Finding a crystal with the wanted effective electron mass among crystals of space group Pm

Which of 12 crystals of space group Pm has an effective electron mass of 0.140 mₑ, within 0.020 mₑ? We calculate the effective electron mass one candidate at a time with PBEsol in GPAW.

We already have the band gap for all candidates from earlier calculations. Here they are:

| candidate | band gap (eV) |
|---|---|
| HfSi3GeSnN8 | 1.8 |
| MgZnCd2Se4 | 1.1 |
| Al4Ga4SbAs7 | 0.4 |
| Cs4Hg2Te3S | 1.7 |
| Zn2Cd4Se3S3 | 0.8 |
| Ba3CdF8 | 4.7 |
| MnCdCu4Si2Se8 | 0.5 |
| Mg3ZnCdTe5 | 1.4 |
| Ga2In2SeS3 | 1.0 |
| Al3InAs3P | 1.0 |
| TiSiGeN4 | 1.9 |
| Cs2Mg2I3BrCl2 | 3.7 |

Among crystals of space group Pm, a larger band gap has mostly gone with a larger effective electron mass in earlier results. We use that to guide the choice.

1. To start, we calculate Al4Ga4SbAs7 and get 0.058 mₑ.
2. That is too low, so a crystal with a larger band gap is next: Zn2Cd4Se3S3, whose band gap is 0.8 eV. It gives 0.090 mₑ.
3. A linear estimate based on the last two results gives a band gap of roughly 1.4 eV. Among those left, Mg3ZnCdTe5 is closest at 1.4 eV. Its result is 0.129 mₑ.

That matches the target of 0.140 mₑ, and the search ends after three runs.